Reaching a wanted change in volume per atom in GaCuO2 (Cmc2_1): a scan of the pressure

Calculations with PBEsol in VASP are used to find the pressure at which GaCuO2 (Cmc2_1) has a change in volume per atom of -5.1 %, to within 0.2 %. The choice is limited to 2.5, 5, 7.5 and 10 GPa, because runs were possible only at these settings.

The search begins at 5 GPa, and the result there is -3.6 %. This lies above the target. To find out which way to go, a second run is made at 2.5 GPa, and it gives -1.9 %. A straight line through the last two runs reaches the target at about 7.2 GPa. The nearest available setting is 7.5 GPa, which gives -5.2 %. The difference from the target is within the tolerance, and the search was complete after three runs.